We search for the biaxial strain in the (001) plane that brings the density of LiInTe2 (I-42d) to 4.47 g/cm³ within 0.01 g/cm³, using SevenNet-l3i5 in SevenNet. The setup permits calculations at 0, +1.5, +3 and +4.5 % and at no other settings.

The first run, at 0 %, gives 4.59 g/cm³. The current result is too high, and stretching a crystal usually lowers its density. The search therefore tries +1.5 % next and obtains 4.53 g/cm³. A straight line through the last two runs reaches the target at about +3.0 %. The nearest available setting is +3 %, which gives 4.47 g/cm³. That result meets the tolerance, and the search ends after three runs.

The table below lists every run described above, in the order we made them.

| strain (%) | density (g/cm³) |
|---|---|
| 0 | 4.59 |
| 1.5 | 4.53 |
| 3 | 4.47 |